Among crystals of space group P3m1 that contain sulfur: a crystal with a specified density of states near the Fermi level

Calculations with PBE in GPAW are run on one candidate at a time to find which of 9 crystals of space group P3m1 that contain sulfur has a density of states near the Fermi level of 0.23 states/eV per atom, within 0.01 states/eV per atom. Each structure had first been relaxed with rev-vdW-DF2. Listed below is the mean atomic mass of each candidate, known beforehand.

```
candidate  mean atomic mass (u)
HfMoTe3S                 114.88
PtMoSnS6                  66.90
HfWSeS3                   89.58
WGeTe2S2                  95.96
TaMoSe3S                  90.98
ZrWSe2S2                  82.85
MoSnTe3S                 104.92
PtReSnS6                  76.93
Ti3Se5S                   63.39
```

Earlier results suggest that, within crystals of space group P3m1 that contain sulfur, the density of states near the Fermi level is mostly higher where the mean atomic mass is higher. This informs the next choice. First comes TaMoSe3S. Its density of states near the Fermi level is 0.44 states/eV per atom. Above target. Next is PtMoSnS6, whose mean atomic mass is lower, at 66.90 u. It returns 0.17 states/eV per atom. The straight line through the two latest results meets the target at a mean atomic mass near 72.25 u. The next candidate, PtReSnS6 (76.93 u), returns 0.26 states/eV per atom. Search closed without a match. On the results so far and the rule guiding the search, the wanted crystal should have a mean atomic mass between 66.90 u and 76.93 u, but none of the untried candidates falls within that range. The nearest result was that of PtReSnS6, at 0.26 states/eV per atom.